We want to know at what pressure the Fermi velocity of HgPbTe2 (R-3m) comes to 6.900 ×10⁵ m/s, give or take 0.040 ×10⁵ m/s. To find out, we run revTPSS in VASP. All structures used here were first relaxed with r2SCAN. The settings we are able to run are 0, 1, 2 and 3 GPa, and no others.

Our starting point is 2 GPa, with a result of 6.642 ×10⁵ m/s. The value is below the target, but from a single run we cannot tell the direction. A second run at 1 GPa gives 6.400 ×10⁵ m/s.

Drawing a straight line through the last two results, the target lies near 3.1 GPa. The nearest available setting, 3 GPa, gives 6.874 ×10⁵ m/s. The result lies within the tolerance, which completes the search.